# Matching a target mean nearest-neighbour distance within a set of crystals that contain copper

Among 8 crystals that contain copper, the goal is a mean nearest-neighbour distance of 2.42 Å, within 0.01 Å. Candidates are calculated individually with PBE using VASP 6.6.1. For each candidate, the known mean atomic mass is given in the following table.

| candidate | mean atomic mass (u) |
|---|---|
| MnCu2SnSe2S2 (Fmm2) | 65.35 |
| SrCuSb (half-Heusler) | 90.98 |
| CaTi4Cu3O12 (Im-3) | 30.71 |
| KNbCu2Se4 (Ama2) | 71.87 |
| Al4CuIr (P4/mmm) | 60.62 |
| Li2TiCu2S4 (Cm) | 35.23 |
| Cu2MoSnTe6 (R3) | 110.74 |
| NiCu2SnS4 (I-42m) | 54.09 |

For crystals that contain copper, earlier results show that those with a higher mean atomic mass mostly have a larger mean nearest-neighbour distance. That helps decide which candidate to try next. For the first calculation I took NiCu2SnS4. The result is 2.28 Å. Since the result is too low, I moved to a crystal with a higher mean atomic mass, namely MnCu2SnSe2S2 (65.35 u), which gives 2.38 Å. Drawing a straight line through the last two points, the target corresponds to a mean atomic mass near 69.85 u. The nearest remaining crystal is KNbCu2Se4 (71.87 u), which gives 2.57 Å. To sum up the three runs: the results and the search rule point to a mean atomic mass somewhere between 65.35 u and 71.87 u for the crystal we want. Looking through the candidates not yet tried, none has a mean atomic mass in that interval. The best result so far remains 2.38 Å, for MnCu2SnSe2S2.